The aim is to find, among 12 crystals that contain caesium, one with a minimum direct gap of 3.2 eV (tolerance 0.2 eV). Candidates are calculated one by one using rSCAN in VASP. Before these calculations, all geometries had been optimised using PBE. The candidates and their previously known mean atomic mass are listed here.

| candidate | structure | mean atomic mass (u) |
|---|---|---|
| CsPbF3 | cubic perovskite | 79 |
| Cs2CuAsBr6 | Fm-3m | 88 |
| Cs2Pb2Br3Cl3 | P-4m2 | 103 |
| Cs6Br4O | R-3c | 103 |
| Cs2Sn2Br3Cl3 | P-4m2 | 85 |
| CsPt2Se3 | R-3m | 127 |
| Cs2LiLaCl6 | Fm-3m | 62 |
| Cs2LiYCl6 | Fm-3m | 57 |
| CsPbBr3 | cubic perovskite | 116 |
| CsAlH4 | I-4m2 | 27 |
| CsI | CsCl type | 130 |
| Cs2LiInCl6 | Fm-3m | 60 |

The choice was guided by earlier results for crystals that contain caesium: where the mean atomic mass is higher, the minimum direct gap is mostly smaller. First candidate: Cs6Br4O, 2.1 eV. To bring the value up, a candidate with a lower mean atomic mass is needed. Cs2Sn2Br3Cl3, whose mean atomic mass is 85 u, gives 1.0 eV. Against expectation, Cs2Sn2Br3Cl3 took the result away from the target. Clearly more than mean atomic mass is involved. The search proceeds with the remaining candidates. With the result too low, the next choice is Cs2LiYCl6, which has a lower mean atomic mass (57 u). The calculation gives 5.5 eV. Draw a straight line through the last two results. It reaches the target near a mean atomic mass of 71 u. The closest remaining candidate is CsPbF3 (79 u), and it gives 3.4 eV. This crystal meets the target within the tolerance, and the search finished after four runs.